# The shear modulus of crystals of space group P-62m that contain silicon and selection of a candidate with the target value

A crystal with a shear modulus of 92 GPa, within 3 GPa, was searched for among 8 crystals of space group P-62m that contain silicon. To this end, the shear modulus was computed with UPET, using PET-OMAD-S, for one candidate at a time.

The following table lists the candidates together with their mean nearest-neighbour distance, taken from earlier calculations.

```
candidate   mean nearest-neighbour distance (Å)
Ta6Si2B                                  2.5367
HfMoSi                                   2.6065
Ti3Ta3Si2B                               2.5162
Pt6Si2Ge                                 2.4319
NbMoSi                                   2.5514
TiPt6Si2                                 2.4703
TaMoSi                                   2.5467
PdPtSi                                   2.4362
```

The choice of the next candidate was based on earlier results for crystals of space group P-62m that contain silicon, according to which a larger mean nearest-neighbour distance is mostly accompanied by a higher shear modulus.

The calculation for TiPt6Si2, chosen as the first candidate, yielded 40 GPa. As the value was too low, NbMoSi was taken next because of its larger mean nearest-neighbour distance of 2.5514 Å. A value of 106 GPa was obtained. Fitting a straight line to the last two results pointed to a mean nearest-neighbour distance of about 2.5342 Å. Next was Ta6Si2B, with 2.5367 Å, the nearest available. Result: 108 GPa. With Ta6Si2B, the result departed from the target despite the rule of thumb, so the mean nearest-neighbour distance is evidently not decisive on its own. The search was then continued. Since the value exceeded the target, Ti3Ta3Si2B, with a smaller mean nearest-neighbour distance of 2.5162 Å, was calculated next, yielding 95 GPa. Since this result lies within the tolerance, the search was concluded with this crystal.